The aim here is to find the strain along [100] under uniaxial stress at which the density of HfMoO5 (Pm) equals 6.347 g/cm³ to within 0.007 g/cm³. The calculations use PET-OMAD-S+D3(BJ) as implemented in UPET. Calculations are available only at -1.5, 0, +1.5 and +3 %.

The first run, at 0 %, gives 6.392 g/cm³.

It is known that stretching a crystal usually lowers its density. Given a result that is too high, the search continued with +1.5 %, which gave 6.342 g/cm³. This meets the target 6.347 g/cm³ within the tolerance, and no further run is needed.